Finding the biaxial strain in the (001) plane that gives Si2GeC (I-42d) the right band gap

At what biaxial strain in the (001) plane does Si2GeC (I-42d) arrive at a band gap of 1.4 eV, give or take 0.1 eV? The search below answers this with PBE0@PBE calculations in GPAW. All values refer to crystal structures that were relaxed beforehand with r2SCAN. Runs are available at -1, 0, +1 and +2 % and at no other settings.

The first run, at 0 %, gives 1.7 eV. Since the value is too high and the direction is not yet known, a second run is made at +1 %. It yields 1.6 eV. Since the last step was on course but too small, the next run is placed further along, at +2 %, and yields 1.4 eV. That falls inside the tolerance, which brings the search to a close.